Task: determine the biaxial strain in the (010) plane for which the volume per atom of RbNa5S6 (Amm2) equals 22.196 Å³ to within 0.060 Å³, using LDA calculations in GPAW 26.7.0. The runs are restricted to -1.5, 0, +1.5 and +3 %, and no other settings are available.

The first run, at 0 %, gives 22.617 Å³. So far the result is too high, and stretching a crystal usually gives it more volume. This points to -1.5 %, where we obtain 22.220 Å³. This is within the tolerance of the target, so the search ends here.